Calculations with LDA+U in GPAW 26.7.0, done for one candidate at a time, are used to find which of 13 crystals of three elements has a band gap of 2.666 eV, within 0.100 eV. With PBE, the crystal structures had been relaxed prior to the calculations reported here.

Already available for all candidates is the mean atomic mass, listed here.

| candidate | structure | mean atomic mass (u) |
|---|---|---|
| MgFeO2 | R-3m | 28.04 |
| MnBiO3 | R3m | 62.38 |
| Li6ZnO4 | P4_2/nmc | 15.55 |
| AlBiO3 | R3m | 56.79 |
| AlCuO2 | R3m | 30.63 |
| Li6CdO4 | P4_2/nmc | 19.82 |
| Li3CuF6 | Pna2_1 | 19.84 |
| HfV3O8 | C2/m | 38.28 |
| HfNb3O8 | C2/m | 48.77 |
| Li6HgO4 | P4_2/nmc | 27.84 |
| Ti3VO8 | P-4m2 | 26.88 |
| Fe2OF3 | Cmcm | 30.78 |
| MgPtO2 | R-3m | 62.85 |

Earlier results for crystals of three elements show that those with a higher mean atomic mass mostly have a smaller band gap. This guides the choice of candidates.

Starting with HfNb3O8, the calculation gives 0.000 eV. For Li6ZnO4, chosen for its lower mean atomic mass of 15.55 u after a result that was too low, the calculation gives 3.533 eV. A straight line through the last two results puts the target at a mean atomic mass of about 23.70 u. Of the candidates left, Ti3VO8 comes nearest (26.88 u), and it gives 0.000 eV. Linear estimate from the last two results: a mean atomic mass of about 18.33 u. Nearest among those left is Li6CdO4 with 19.82 u. Its result is 2.653 eV. That is close enough to 2.666 eV, so the search stops after four runs.